### Which thickness of a hydrogen-capped film with (110) faces gives SiGe (zinc blende) the wanted ionisation energy

Here is how I found the thickness of a hydrogen-capped film with (110) faces at which SiGe (zinc blende) has an ionisation energy of 4.69 eV, to within 0.01 eV. All runs were done with LAK in VASP. I should add that the structures used here had already been relaxed with PBEsol. Bear in mind that the calculations can be set up at 3.9, 9.8, 15.7 and 21.5 Å and at no other settings.

My starting point was 3.9 Å, and the result there was 5.24 eV. Since the starting run sat at the extreme end of the range and its result was already too high, the search could only move the other way. I tried 15.7 Å next and got 4.70 eV. Since this lies within the tolerance, the search was complete after two runs.